Using SevenNet-0 in SevenNet, the volume per atom of 10 crystals that contain tin is calculated one candidate at a time until one lies within 0.6 Å³ of 22.9 Å³. The mean atomic mass of each candidate is already known and is listed below.

| candidate | mean atomic mass (u) |
|---|---|
| CdCuSn2O6 (R3) | 50.94 |
| ScNbSn2O6 (P4/mmm) | 47.13 |
| Ca2Hg3Sn (R-3m) | 133.44 |
| CsSnI3 (cubic perovskite) | 126.46 |
| MgZn2SnO4 (C2/m) | 42.22 |
| Cu5Au3Sn8 (P-3m1) | 116.14 |
| Mg2GeSnO6 (C2/m) | 33.59 |
| Si6Ge3Sn2C (Cm) | 52.99 |
| GeSnPbC (P3m1) | 102.64 |
| Ni3Sn (Cu3Au type) | 73.70 |

For crystals that contain tin, earlier results indicate that the volume per atom is mostly larger where the mean atomic mass is higher. The choice of candidates follows this.

We start with Ni3Sn, which gives 12.9 Å³. Below the target, the search moves to a higher mean atomic mass and takes GeSnPbC (102.64 u). This gives 22.5 Å³. The crystal matches the target value 22.9 Å³ within the tolerance, which ends the search.